The aim was to find the strain along [100] under uniaxial stress that brings the band gap of Si2N2O (Cmc2_1) to 6.41 eV, within a tolerance of 0.02 eV, on the basis of HSE06@PBE calculations carried out in GPAW. All calculations were carried out on structures that had been relaxed beforehand using PBE. Runs can be carried out only at -2, -1, 0, +1 and +2 %, with no intermediate settings.

Starting at +2 %, we obtain 6.20 eV. With the first run placed at one end of the range of settings and its result too low, all remaining candidates lie on a single side. Among them, +1 % comes next, and it gives 6.31 eV. From a straight line through the last two points, the target should lie at roughly +0.1 %. The run at 0 %, the nearest setting available, yields 6.40 eV. With this result inside the tolerance, the search stops, having taken three runs in total.